The shear strain between [001] and [010] at which the mean nearest-neighbour distance of ZrTa3Si4 (Pm) equals 2.50 Å, to within 0.01 Å, is found by calculations in UPET 0.3.1 with PET-OMat-S. Only the following settings are available for calculation: 0, +1.8, +3.6 and +5.4 %.

A first calculation at 0 % returns 2.54 Å. The first run used a setting at one end of the range, and its value was too high. Only settings on one side remain, so the next run uses +3.6 %. It gives 2.52 Å. Since the last step fell short, +5.4 % is tried next. The result is 2.50 Å. This meets the target 2.50 Å within the tolerance. The search ends, having taken three runs.

The following table gives all runs in chronological order.

| strain (%) | mean nearest-neighbour distance (Å) |
|---|---|
| 0 | 2.54 |
| 3.6 | 2.52 |
| 5.4 | 2.50 |